The question is which share of As replaced by Sb brings the Debye temperature of InAs (zinc blende) to 221 K, within 2 K. It is answered with PBEsol in VASP. The data set covers 0, 25, 50, 75 and 100 % and no other settings.

Run 1 is at 50 %. The result is 208 K.

The result is below the target. A second run at 100 % shows the direction. It gives 191 K.

This moved away from the target. So we go the other way, to 25 %. The result is 220 K.

The result is within the tolerance, so no further run is needed.

The table below lists all runs described above, in the order they were made.

| share replaced (%) | elastic Debye temperature (K) |
|---|---|
| 50 | 208 |
| 100 | 191 |
| 25 | 220 |